**Screening of crystals that contain yttrium for a target volume per atom**

The aim was to identify, among 9 crystals that contain yttrium, a crystal whose volume per atom equals 20.55 Å³ to within 0.50 Å³. Calculations at the WC level were run with GPAW 26.7.0 for one candidate at a time.

Known values of the mean atomic mass for the candidates are listed as follows.

| candidate | structure | mean atomic mass (u) |
|---|---|---|
| YSe | rock salt | 83.94 |
| YGaO3 | cubic perovskite | 41.33 |
| YAlAs2 | P4/mmm | 66.43 |
| YGaN2 | R-3m | 46.66 |
| YMg | CsCl type | 56.61 |
| Y6AlPbC2 | P4/mmm | 79.16 |
| YAl2 | cubic Laves | 47.62 |
| YGa2N3 | P-3m1 | 45.06 |
| YGaO3 | R-3c | 41.33 |

Earlier results for crystals that contain yttrium show that those with a higher mean atomic mass mostly have a larger volume per atom. This is used to guide the choice of candidates. The first candidate was YMg, for which a volume per atom of 26.50 Å³ was obtained. Since the last result was too high, a candidate with a lower mean atomic mass was taken. For YGaO3 (cubic perovskite) (41.33 u), 11.22 Å³ was obtained. A linear estimate from the last two results indicated a mean atomic mass of about 50.66 u. The nearest remaining candidate, YAl2 (47.62 u), yielded 19.87 Å³. The search was stopped after three runs. As follows from the results collected and the rule applied, the wanted crystal should have a mean atomic mass between 47.62 u and 56.61 u. No candidate in this interval remains to be tried. Of the values obtained, 19.87 Å³ for YAl2 came closest to 20.55 Å³.